For ZnCd2Cl6 (P-3m1), the strain along [11-20] under uniaxial stress is sought at which the band gap comes to 4.296 eV, with a tolerance of 0.006 eV. The runs are r2SCAN+D3(BJ) calculations performed in GPAW 26.7.0. Only the settings 0, +1.5, +3 and +4.5 % are accessible to the calculations.

Starting at 0 %, the calculation returns 4.326 eV.

The search began at an extreme of the available settings. The value obtained there was too high, which leaves only settings on one side. Of these, +3 % is taken next and gives 4.253 eV.

The straight line through the two most recent results meets the target at roughly +1.2 %. At +1.5 %, the nearest setting that can be used, the calculation gives 4.293 eV.

The result is within the tolerance, so the search is complete after three runs.